Which of these 13 crystals of space group R3m has an elastic constant C33 of 307 GPa, within 10 GPa? We calculate the elastic constant C33 one candidate at a time, using MACE-MPA-0 in MACE.

Earlier calculations give the mean nearest-neighbour distance of each candidate:

```
candidate     mean nearest-neighbour distance (Å)
Ta2Nb2SiC3                                  2.265
AuSbTe2                                     2.900
InBP2                                       2.135
MgCu4S5                                     2.292
MgScGaO4                                    1.992
Co2NiPt                                     2.500
CoNi3Cu4                                    2.504
Co2PtRu2Si10                                2.369
Hf4TeS7                                     2.579
Mg4TeSe3                                    2.622
SrHfNi2Sb2                                  2.642
SrZrNi2Sb2                                  2.650
SrTiNi2Sb2                                  2.574
```

For crystals of space group R3m, earlier results show a trend: those with a larger mean nearest-neighbour distance mostly have a lower elastic constant C33. The search uses this. Start: Co2NiPt, with an elastic constant C33 of 346 GPa. Too high, so we look for a larger mean nearest-neighbour distance. Hf4TeS7 has 2.579 Å. It gives 82 GPa. The last two results, on a straight line, point to a mean nearest-neighbour distance of about 2.512 Å. CoNi3Cu4 (2.504 Å) is nearest and gives 302 GPa. This crystal fits the target 307 GPa. The search ends here, after three runs.